Finding the thickness of a film with (11-20) faces that gives Si2GeC (P3m1) a chosen mean nearest-neighbour distance

We seek the thickness of a film with (11-20) faces at which Si2GeC (P3m1) has a mean nearest-neighbour distance of 2.0044 Å, within 0.0007 Å. The calculations use PBE in GPAW. The available settings are 5.2, 6.9, 8.7 and 10.4 Å. No others can be used.

We start at 8.7 Å. The result is 2.0198 Å. The result exceeds the target. We need a second point to see the trend. At 5.2 Å, the value is 2.0045 Å. This is within tolerance. The answer is 5.2 Å, where the value is 2.0045 Å. The search used two runs.